I looked for a crystal among 10 crystals of space group Imm2 that contain nitrogen whose density is 15.876 g/cm³ to within 0.300 g/cm³, computing one at a time with PBEsol in the unnamed code.

Each candidate's mean atomic mass is known in advance:

| candidate | mean atomic mass (u) |
|---|---|
| Y2Sc2In3N7 | 50.73 |
| La2Sc2Ga2InN7 | 51.43 |
| Y3AlInN5 | 47.86 |
| WMoN2 | 76.95 |
| ZrMo2CN2 | 53.86 |
| TaWN2 | 98.20 |
| TaNbN2 | 75.47 |
| ZrHfTiN3 | 59.93 |
| AlGa2N3 | 34.74 |
| TaVN2 | 64.98 |

The choice uses a trend from earlier results for crystals of space group Imm2 that contain nitrogen: where the mean atomic mass is higher, the density is mostly higher too. AlGa2N3 goes first and gives a density of 5.211 g/cm³. Too low. A higher mean atomic mass should help, so the next candidate is TaWN2, with a mean atomic mass of 98.20 u. It gives 15.791 g/cm³. This crystal fits, so the search stops.